This entry tracks a search for the pressure that brings the lattice parameter a of FePd (CsCl type) to 2.984 Å, within 0.001 Å, using PBEsol calculations in the unnamed code. Calculations are available only at the following settings: 0, 1.5, 3 and 4.5 GPa.

The search begins at 0 GPa, which gives 3.000 Å. The value so far is too high. Since pressure usually shortens the lattice parameters, the next setting to try is 3 GPa, which gives 2.984 Å. That meets the target within the tolerance, which ends the search after two runs.